Tuning the mean nearest-neighbour distance of Ta2CS (R-3m) by biaxial strain in the (10-10) plane

This section determines the biaxial strain in the (10-10) plane at which the mean nearest-neighbour distance of Ta2CS (R-3m) reaches 2.2603 Å, within 0.0020 Å. The answer is obtained from r2SCAN calculations in the unnamed code. The available runs are restricted to the settings -3.6, -2.4, -1.2 and 0 %.

The search starts at 0 %, where the result is 2.3038 Å. The last value was too high. Because stretching a crystal usually moves its atoms apart, the search continued at -1.2 %, where the value is 2.2887 Å. The last two results, joined by a straight line, reach the target at roughly -3.5 %. At -3.6 %, the nearest available setting, the result is 2.2614 Å. With this result the target of 2.2603 Å is met within the tolerance, and the search ends.